We calculate the volume per atom of Ta3Nb3AlPt (R3) with r2SCAN in VASP 6.6.1 at several values of the biaxial strain in the (0001) plane until it equals 17.568 Å³ within 0.020 Å³. Runs are possible only at 0, +0.75, +1.5 and +2.25 %.

First, at 0 %, the result is 17.311 Å³. Stretching a crystal usually gives it more volume. With the value too low, the search moves to +0.75 %, which gives 17.443 Å³. A straight line through the last two runs reaches the target near +1.46 %. The nearest available setting, +1.5 %, gives 17.572 Å³. This lies within the tolerance. Done after three runs.